Using GPAW with PBE, we search for the share of Cu replaced by Ag at which Cu (fcc) reaches a lattice parameter a of 3.66 Å, within 0.01 Å. Calculations are available only at the following settings: 0, 3.7, 6.25 and 12.5 %.

A first run at 0 % yields 3.64 Å.

Since the first run already sat at one end of the range of settings and its value was too low, the remaining candidates all lie on one side of it. Of these, 3.7 % comes next, and it gives 3.66 Å. This lies close enough to the target, and we stop here.